For Fe7CoNi5Pd (P4mm), the question is at which biaxial strain in the (001) plane the volume per atom reaches 11.08 Å³, within 0.01 Å³. Calculations with PBEsol in VASP answer it one run at a time. Only the following settings can be computed: -1.5, -1, -0.5 and 0 %.

The first run, at -1 %, gives 11.04 Å³. With the current result too low, physics offers a clear hint: stretching a crystal usually gives it more volume. Following that hint, the search moves to 0 %, which gives 11.13 Å³. A straight line through the last two runs reaches the target at about -0.56 %. The nearest available setting is -0.5 %, which gives 11.09 Å³. The value now falls within the accepted range around the target, so the search is complete after three runs.

Here are the same runs again, set out in a table in the sequence in which they were done.

```
strain (%)  volume per atom (Å³)
-1                         11.04
0                          11.13
-0.5                       11.09
```